ZrHfCo4Si4 (Cmmm): solving for the share of Si replaced by Ge at a wanted maximum zone-centre vibration frequency

Calculations with MACE-MPA-0 in MACE 0.3.16 were used to find the share of Si replaced by Ge at which the maximum zone-centre vibration frequency of ZrHfCo4Si4 (Cmmm) is 323.0 cm⁻¹, within 6.0 cm⁻¹. The setting can only take the values 25, 50, 75 and 100 %.

Starting at 50 % gives 407.6 cm⁻¹.

Above the target, and one run cannot tell which way to move. At 100 %: 323.9 cm⁻¹. That is within the tolerance of the target, so the search stops here after two runs.